Here the task is to pick, out of 11 crystals that contain lead, one whose volume per atom is 18.315 Å³, within 0.800 Å³. Each candidate is run separately with PET-MAD-S 1.6 in UPET 0.3.1.

The table lists the known mean atomic mass for each candidate.

```
candidate   structure  mean atomic mass (u)
K2Pb2SbP         P3m1                   108
LiPbP        P4_2/mmc                    82
SnPbTe2        P4/mmm                   145
SnPb2C3          Imm2                    95
Cu2HgPbTe4      I-42m                   131
Be2Ge2Pb       P4/nmm                    74
Pb3SeS2        I4/mmm                   127
ScPb2SbO6        Imm2                    68
Hf2Si3PbN8         C2                    54
ZnPbS2           R-3m                    84
PbTiO3           P4mm                    61
```

Going by earlier results for crystals that contain lead, those with a higher mean atomic mass mostly have a larger volume per atom. This guides which one to try.

I began with SnPbTe2 and got a volume per atom of 33.876 Å³.

That is too high, so a crystal with a lower mean atomic mass comes next: SnPb2C3, whose mean atomic mass is 95 u. It gives 17.844 Å³.

With that, the search is over, since this crystal meets the target within tolerance.